Which of 12 crystals that contain antimony has a minimum direct gap of 0.52 eV, within 0.08 eV? The minimum direct gap is calculated one candidate at a time with rSCAN in VASP 6.6.1. Structures were taken from an earlier relaxation with PBE. The mean atomic mass of each candidate is already known. It is listed below.

```
candidate            mean atomic mass (u)
GaAlSb2 (Cm)                           85
AlGa2Sb3 (Imm2)                        89
Li2NbSbO6 (R-3)                        32
Sr2AlSbO6 (Fm-3m)                      42
Al2SbAs (R3m)                          63
GaAgSbCl (R3m)                         84
GaSbN2 (P3m1)                          55
AlSb (zinc blende)                     74
Y4SbClO4 (P2/m)                        58
AlGaSbAs (R3m)                         73
Al2In2SbAs2P (Pmm2)                    73
KNaNbSbO6 (Pmmm)                       37
```

Earlier results for crystals that contain antimony show that those with a higher mean atomic mass mostly have a smaller minimum direct gap. This guides the choice. The first candidate is GaAgSbCl. Its minimum direct gap comes out at 0.73 eV. The result exceeds the target. We move to AlGa2Sb3, with a higher mean atomic mass of 89 u, and get 0.59 eV. This crystal matches the target. No further candidates are needed.